Our goal is a mean nearest-neighbour distance of 2.430 Å for Co6Cu (R-3m), within 0.001 Å, and the setting we can change is the biaxial strain in the (0001) plane. We find it by running PBEsol calculations in the unnamed code. The settings available to us are limited to -2, -1, 0, +1 and +2 %, so the search has to stay within these values.

Our first calculation is at 0 %, and the result is 2.427 Å. Let us use what we know from physics. The current value is too low, and stretching a crystal usually moves its atoms apart. That points us toward +2 %, and the calculation gives 2.433 Å. The last two runs define a straight line, and that line reaches the target near +1.0 %. The closest setting on offer is +1 %. It gives 2.430 Å. This is within the tolerance, so we stop. In total the search needed three runs.